The question is which of 13 crystals with the spinel structure reaches a mean nearest-neighbour distance of 2.4274 Å, to within 0.0200 Å. Each candidate is calculated in turn using r2SCAN in the unnamed code.

The mean atomic mass is already known for each candidate and is listed in the table below.

\begin{tabular}{lr}
\hline
candidate & mean atomic mass (u) \\
\hline
AlPt2O4 & 68.73 \\
CoNi2O4 & 34.33 \\
Co2NiTe4 & 98.14 \\
Co2NiO4 & 34.37 \\
Mg2SiO4 & 20.10 \\
In2CuO4 & 51.03 \\
ZnGa2O4 & 38.40 \\
GeFe2O4 & 35.47 \\
Co2NiS4 & 43.54 \\
Cr2CoO4 & 32.42 \\
Na2MoO4 & 29.42 \\
Co2NiSe4 & 70.35 \\
MgCo2O4 & 29.45 \\
\hline
\end{tabular}

The choice was guided by earlier results for crystals with the spinel structure, among which those with a higher mean atomic mass mostly also have a larger mean nearest-neighbour distance.

For the first candidate, ZnGa2O4, the result is 1.9760 Å.

This is too low, so a crystal with a higher mean atomic mass is next: Co2NiSe4, whose mean atomic mass is 70.35 u. It gives 2.3057 Å.

The value lies below the target. The next candidate, Co2NiTe4, has a higher mean atomic mass of 98.14 u and gives 2.4732 Å.

From the results so far and the rule that guided the search, the wanted crystal should have a mean atomic mass between 70.35 u and 98.14 u. None of the untried candidates lies in this range. The closest result was that of Co2NiTe4, with 2.4732 Å.